Among 14 crystals that contain niobium, one with a mean nearest-neighbour distance of 2.195 Å is wanted. Results within 0.030 Å count as a match. The mean nearest-neighbour distance comes from MACE-MPA-0 calculations in MACE, done for one candidate after another.

Each candidate has a known mean atomic mass. These values are given below.

\begin{tabular}{lr}
\hline
candidate & mean atomic mass (u) \\
\hline
TaNbN2 (Fdd2) & 75.5 \\
TaNb2CN2 (I4mm) & 67.8 \\
TiNb2Re (P2/m) & 105.0 \\
NbMo3 (R-3m) & 95.2 \\
Ta2Nb (CdI2 type) & 151.6 \\
NbMoAs4 (P2/c) & 81.4 \\
TaNbSe5 (P2/m) & 95.5 \\
NaLiNb2O6 (Cmmm) & 31.2 \\
NbCo4Mo (C2/m) & 70.8 \\
TaNbSi2 (R-3m) & 82.5 \\
NbSbO4 (Cmmm) & 46.4 \\
NbIrGe (Pnma) & 119.3 \\
Hf3Nb5N8 (Fmm2) & 69.5 \\
NbGaO4 (C2/m) & 37.8 \\
\hline
\end{tabular}

Earlier results for crystals that contain niobium show a trend. Those with a higher mean atomic mass mostly have a larger mean nearest-neighbour distance. We use this to guide the choice.

1. The search begins with TiNb2Re. Its mean nearest-neighbour distance is 2.696 Å.
2. Since the value is too high, the search moves to a lower mean atomic mass. The next candidate is NbSbO4, with 46.4 u. It gives 2.067 Å.
3. A linear estimate from the last two results gives a mean atomic mass of about 58.3 u. The closest remaining candidate is TaNb2CN2, at 67.8 u. Its result is 2.163 Å.
4. From the last two results, a straight line points to a mean atomic mass near 74.9 u. Among those left, TaNbN2 has the closest value, 75.5 u. The calculation gives 2.203 Å.

This crystal meets the target. No further candidates need to be checked.